A substitution energy of 2.139 eV, within 0.100 eV, is sought among 12 indium-doped crystals. For this purpose, the candidates are calculated individually with VASP 6.6.1 at the PBEsol level.

Earlier calculations provide the change in volume per atom of every candidate, as summarised in the table below.

| candidate | crystal structure | defect | change in volume (%) |
|---|---|---|---|
| Si5SnC6 | Cm | In-doped, cell of 36 atoms | 2.4 |
| VMn | CsCl type | In-doped, cell of 32 atoms | 1.9 |
| Na2LiSbO4 | P-6m2 | In-doped, −1% biaxial strain in the (0001) plane, cell of 32 atoms | 2.3 |
| MgZn4BeSe6 | P3m1 | In-doped, cell of 36 atoms | 2.3 |
| ZrCuSi2 | P4/nmm | In-doped, cell of 32 atoms | 1.9 |
| Cd5SeS4 | Cm | In-doped, cell of 30 atoms | 1.2 |
| MgSnSb2 | R3m | In-doped, cell of 28 atoms | -0.1 |
| Si3GeSnC3 | P3m1 | In-doped, cell of 32 atoms | 0.3 |
| ZnAl | WC type | In-doped, cell of 36 atoms | 1.6 |
| Li2SiO3 | Cmc2_1 | In-doped, cell of 36 atoms | 3.9 |
| Si5Sn | P3m1 | In-doped, cell of 24 atoms | -0.4 |
| Y3TlC | Pm-3m | In-doped, cell of 40 atoms | 0.1 |

In earlier results for indium-doped crystals, the change in volume per atom and the substitution energy mostly increase together. This relation, limited to indium-doped crystals, served as a guide in the search.

The first candidate is In-doped Y3TlC, for which a substitution energy of -0.145 eV is obtained. Since the value is too low, the search moves to a larger change in volume per atom. For In-doped Cd5SeS4, with 1.2 %, 0.705 eV is obtained. With the result below the target, In-doped VMn is selected next for its larger change in volume per atom of 1.9 %. This yields 2.107 eV. This crystal is thus the one sought, and no further candidates were calculated. In total, three runs were made.